### Tuning the density of NiPdRh4S8 (F-43m) by biaxial strain in the (001) plane

For NiPdRh4S8 (F-43m), the question was at which biaxial strain in the (001) plane its density would equal 5.797 g/cm³, to within 0.010 g/cm³. Runs with PBE in Quantum ESPRESSO 7.5 were made to answer it. Runs were possible at -2.4, -1.2, 0, +1.2 and +2.4 % and at no intermediate or further settings.

The first value obtained, at +2.4 %, was 5.710 g/cm³.

At this stage the result was too low. It is known that stretching a crystal usually lowers its density, so the search moved to +1.2 %. There the value was 5.749 g/cm³.

A straight line through the last two runs reached the target at about −0.3 %. The nearest available setting was 0 %, which gave 5.798 g/cm³.

The search was therefore finished, having reached 5.797 g/cm³ within the tolerance.